**Search among crystals that contain niobium for a wanted formation energy**

The task was to find which of 14 crystals that contain niobium had a formation energy of -1.23 eV/atom, within 0.10 eV/atom. The formation energy was calculated with MACE-MPA-0 in MACE 0.3.16 for one candidate at a time.

For each candidate, the mean nearest-neighbour distance was available from previous calculations. These values are listed here.

```
candidate	structure	mean nearest-neighbour distance (Å)
ZrNb2Mo3C6	P2/m	2.21
Nb3Co2Cu	P4/mmm	2.69
Ti2NbAl3	P-3m1	2.68
Zr2TaNbN4	P-6m2	2.23
Ta5NbV2S12	P321	2.43
Ti2NbMoC4	Cmm2	2.21
TaNbB2O8	I-4m2	1.58
TiTaNb2N4	R-3m	2.16
Ti3NbCN3	R3m	2.13
YNbSi4	I4/mmm	2.66
Hf2TiNbO8	Cmm2	2.02
BaSrTiNbO6	P4/nmm	2.17
NbW	P4/nmm	2.79
TiNbO4	R-3m	2.14
```

Previous results for crystals that contain niobium pointed to a higher formation energy in those with a larger mean nearest-neighbour distance, and this served as the guide for the search. The search began with NbW. Its formation energy was calculated as -0.02 eV/atom. Because the last result was too high, Ta5NbV2S12, with a smaller mean nearest-neighbour distance of 2.43 Å, was calculated next and gave -1.14 eV/atom. This was the crystal we had been looking for, and the search ended there.